The question is at which pressure the lattice parameter c of Al2CoNi (P4/mmm) reaches 5.814 Å, within 0.003 Å, and PBE calculations in CP2K are used to find it. The choice is restricted to 0, 1.5, 3, 4.5 and 6 GPa, since those are the only settings at which runs can be made.

The first run, at 3 GPa, gives 5.796 Å. The value so far is too low, and since pressure usually shortens the lattice parameters, the next setting to try is 1.5 GPa, which gives 5.814 Å. That meets the target within the tolerance, so we can stop here.